**Screening crystals that contain magnesium for a required band gap**

Using PBE in the unnamed plane-wave code, we calculate the band gap of 10 crystals that contain magnesium one by one until we find a value within 0.06 eV of 3.60 eV.

The table below gives the known mean atomic mass of each candidate.

```
candidate	structure	mean atomic mass (u)
MgIn3	I4/mmm	92.19
MgCdSe2	R3m	73.66
Mg3Cd2O5	Immm	37.77
MgRh2O4	spinel	42.02
Mg2ZnCdO4	Amm2	36.30
Mg3ZnHg2S6	P3m1	60.99
MgSnB2O6	R-3	26.06
MgZn4CuO6	P3m1	37.11
MgIn5	P-62m	99.73
MgZnCd4PdPt	Fmm2	105.10
```

We rely on a trend seen earlier for crystals that contain magnesium: where the mean atomic mass is higher, the band gap is mostly smaller. This helps decide which candidate comes next.

First up is Mg3ZnHg2S6, with a calculated band gap of 1.00 eV. Too low. We move to a crystal with a lower mean atomic mass, namely MgSnB2O6 (26.06 u), which gives 3.61 eV. This crystal falls within the tolerance of the target, so the search ends with it.